## A target transverse speed of sound among crystals that contain barium

The aim is to find, among 11 crystals that contain barium, one with a transverse speed of sound of 2.51 km/s (tolerance 0.08 km/s). Each candidate is calculated in turn with PBE in ABINIT. Each candidate with its known mean atomic mass:

```
candidate         structure  mean atomic mass (u)
BaTe              rock salt                   132
BaZrO3     cubic perovskite                    55
BaSe              rock salt                   108
CsBaI3     cubic perovskite                   130
BaS               rock salt                    85
Ba2LaNbO6             Fm-3m                    60
BaTaO3     cubic perovskite                    73
BaO               rock salt                    77
BaMgS2                 R-3m                    56
BaSi2                P4_332                    64
BaCaZr2O6             Fm-3m                    46
```

Earlier results show that, for crystals that contain barium, the transverse speed of sound is mostly lower when the mean atomic mass is higher. This guides which candidate comes next. For BaSi2, the first candidate, the result is 2.82 km/s. Above the target, hence BaTaO3 next, whose mean atomic mass of 73 u is higher. Result: 3.26 km/s. Contrary to the rule of thumb, BaTaO3 moved the result away from the target. The mean atomic mass alone does not decide, and the search continues. Since the value is too high, we pick BaSe with its higher mean atomic mass (108 u) and obtain 2.11 km/s. Too low. Next is BaS, with the lower mean atomic mass of 85 u, giving 2.42 km/s. A linear estimate from the last two results points to a mean atomic mass near 78 u, so we take BaO (77 u), the nearest remaining, and get 2.56 km/s. The result is within tolerance, so this is the crystal sought, and the search ends after five runs.